Using PET-MAD-S 1.6 in UPET, we calculate the density of 17 crystals that contain selenium one at a time until one lies within 0.100 g/cm³ of 4.181 g/cm³. Below, the candidates are listed with their known mean atomic mass.

| candidate | structure | mean atomic mass (u) |
|---|---|---|
| Zn3Cd3Se2C2 | Cmm2 | 71.5 |
| Cd2Hg5Se7 | R3m | 127.2 |
| Be2Cd3Se4S | I-4m2 | 70.3 |
| MgZn3HgSe5 | R3m | 81.6 |
| K2Sn2Se5 | C2/c | 78.9 |
| ZnCu2GeSe4 | I-42m | 72.6 |
| Mg2SeS | P-4m2 | 39.9 |
| GeBi2Te2Se2 | I-4m2 | 129.1 |
| Li2ZnGeTe2Se2 | P1 | 70.6 |
| Zn3Hg3Te4Se2 | P3m1 | 122.2 |
| Ba4Y2ScInSe10 | Cm | 93.1 |
| Zr2Se3S | P2_1 | 75.2 |
| In3CuAs2Se2 | P-4m2 | 89.5 |
| GeSe | CsCl type | 75.8 |
| GeSn5Se6 | C2/m | 95.0 |
| Zn3BeSeS3 | R3m | 47.5 |
| GaCuSe2 | P4/mmm | 72.8 |

Within crystals that contain selenium, earlier results show that the density is mostly higher when the mean atomic mass is higher. Candidates are chosen with this in mind.

Starting with K2Sn2Se5, we get 4.292 g/cm³.

The value is too high. Zr2Se3S, with a lower mean atomic mass of 75.2 u, comes next and gives 5.397 g/cm³.

Zr2Se3S went the wrong way relative to the target. The mean atomic mass does not tell the whole story, so the search continues. Since the value is above the target, the next choice is Zn3BeSeS3, whose mean atomic mass is lower at 47.5 u. The result is 4.144 g/cm³.

This crystal meets the target of 4.181 g/cm³, and the search stops here.